The task is to bring the density of TaNbAl2O8 (Pnc2) to 6.21 g/cm³, within 0.01 g/cm³, by changing the biaxial strain in the (100) plane. Each run is a PBEsol calculation in VASP. The choice is limited to -0.75, 0, +0.75 and +1.5 %. A run at a setting in between is not possible.

We begin with +1.5 % and obtain 6.19 g/cm³. From physics we know that stretching a crystal usually lowers its density. The current value is too low, so we move to +0.75 %. The result is 6.24 g/cm³. There is no setting between +0.75 % and +1.5 %. The target, 6.21 g/cm³, falls between their results, but neither is close enough. The best we can do is +1.5 %, which gives 6.19 g/cm³. If the value changed linearly between the two, it would reach the target at about +1.20 %.